To find the thickness of a film with (001) faces at which Hg (bcc) has an ionisation energy of 5.394 eV (within 0.020 eV), calculations were run with r2SCAN+D3(BJ) using GPAW. The geometries were not relaxed with the method used for the values here, but with PBE. The data set contains runs for 3.8, 5.7, 7.6 and 9.4 Å, and for no other settings.

At 5.7 Å, the first calculation gives 5.529 eV.

Too high so far. A second point is needed to find the direction, and the run at 3.8 Å gives 5.560 eV.

Since the result moved away from the target, a run is made at 9.4 Å instead. It gives 5.187 eV.

One of the runs at 5.7 Å and 9.4 Å is above the target and the other below, so 7.6 Å is tried next. It gives 5.389 eV.

Since this falls within the tolerance, the search is complete.